At what biaxial strain in the (001) plane does the in-plane stress of NaBiP2Se6 (P2_1) reach -0.16 GPa, within 0.03 GPa? We answer this with PBE calculations in GPAW. Runs are limited to -1, -0.5, +0.5 and +1 %, and no intermediate settings are available.

A first calculation is made at +0.5 % and gives 0.16 GPa. So far the value is too high. It is known that more stretching needs more tensile stress. The search therefore moves to -0.5 %, which gives -0.17 GPa. This lies within the tolerance, and the search is complete after two runs in total.